# Tuning the Fermi velocity of Ir (fcc) by shear strain between [001] and [110]

For Ir (fcc), the shear strain between [001] and [110] is sought at which the Fermi velocity equals 7.903 ×10⁵ m/s within a tolerance of 0.010 ×10⁵ m/s. The Fermi velocity is calculated with WC using FLEUR. Prior to these calculations, the structures had been relaxed with PBEsol. Calculations are available only at 0, +1.8, +3.6 and +5.4 %.

At 0 %, the starting point, the calculation gives 8.021 ×10⁵ m/s.

A value that is too high at the very edge of the range leaves only one direction open. Accordingly, +3.6 % is tried next, with a result of 7.909 ×10⁵ m/s. The result meets the target of 7.903 ×10⁵ m/s within the tolerance, so the search stops after two runs.